# Determination of the biaxial strain in the (0001) plane at which BN (wurtzite) attains a given band gap

Calculations with PBE in Elk are used to determine the biaxial strain in the (0001) plane at which the band gap of BN (wurtzite) equals 5.08 eV, within 0.01 eV. The settings at which a calculation may be performed are restricted to -2.25, -1.5, -0.75 and 0 %.

The search is begun at 0 %, where 5.22 eV is found. The value from the first run, made at a limiting setting, is too high. The search is thus confined to one side, and −0.75 % is tried next, giving 5.15 eV.

A straight line through the last two runs reaches the target at about −1.50 %. The nearest available setting is −1.5 %, which gives 5.08 eV. This meets the target: at −1.5 %, the value is 5.08 eV.